Matching a desired formation energy across crystals of four elements

To find which of 13 crystals of four elements reaches a formation energy of −2.97 eV/atom within 0.10 eV/atom, the candidates are calculated one after another with VASP at the PBE level.

The table below lists the mean nearest-neighbour distance of each candidate, taken from earlier calculations.

| candidate | mean nearest-neighbour distance (Å) |
|---|---|
| LaSc2TiO6 (I-42m) | 2.12 |
| Sc2ZrSiO7 (Cm) | 1.84 |
| TiZnSbN (P3m1) | 2.10 |
| Ba2LiAgF6 (Fm-3m) | 2.20 |
| CaFeCoBi2 (I-4m2) | 2.83 |
| La2FeMoSi2 (P-4m2) | 2.70 |
| Sc2Ga3InN6 (P3m1) | 2.20 |
| Sr2Pb2Bi3Cl3 (Cm) | 3.05 |
| Sc4ZnCdO8 (F-43m) | 2.10 |
| Ba4Sn3PbO12 (Im-3m) | 2.27 |
| Sr3As4P2I4 (P3m1) | 2.67 |
| HfCoNi2Si4 (Pm) | 2.35 |
| InAg2SbO5 (P4mm) | 2.16 |

Among crystals of four elements, earlier results indicate that a larger mean nearest-neighbour distance mostly goes together with a higher formation energy, which served as a guide in selecting the next candidate.

1. The search starts with HfCoNi2Si4, for which the calculation gives −0.45 eV/atom.
2. Too high a result leads next to Sc2ZrSiO7, whose mean nearest-neighbour distance of 1.84 Å is smaller, and the calculation gives −3.27 eV/atom.
3. Because the last value is too low, Sc4ZnCdO8 is chosen next for its larger mean nearest-neighbour distance of 2.10 Å, yielding −2.87 eV/atom.

This crystal is therefore the one that was sought, and the search ended there.